Screening films that contain aluminium for a target band gap

Which of 11 films that contain aluminium has a band gap of 2.9 eV, within 0.1 eV? We calculate the band gap one candidate at a time with LDA in VASP 6.6.1. The table below lists the mean nearest-neighbour distance for every candidate, taken from earlier calculations.

```
candidate,crystal structure,film,mean nearest-neighbour distance (Å)
Al3Sb2As(010),Imm2,12.7 Å,2.52
TaAlO4(100),I-4m2,7.6 Å,1.85
GaAlP2(11-20),P3m1,11.5 Å,2.32
AlIn2SbAs2(010),Imm2,6.4 Å,2.59
Al2Cu(100),I4/mcm,8.9 Å,2.44
AlGa2P3(11-20),P3m1,3.8 Å,2.27
TiAl2(010),Cmmm,12.0 Å,2.68
Li3AlGa2O6(100),C2/m,4.3 Å,1.83
YAlO3(11-20),P3m1,5.0 Å,1.83
NbAlO4(010),Cmmm,6.5 Å,1.87
GaAlN2(11-20),P3m1,4.7 Å,1.83
```

Earlier results for films that contain aluminium show that those with a larger mean nearest-neighbour distance mostly have a smaller band gap, which guides our choice among them.

The first result, for Al3Sb2As(010), is 0.6 eV. Since the value falls short, we try NbAlO4(010), whose mean nearest-neighbour distance is smaller at 1.87 Å. It gives 2.9 eV. With this result the crystal meets the target of 2.9 eV, and we stop after two runs.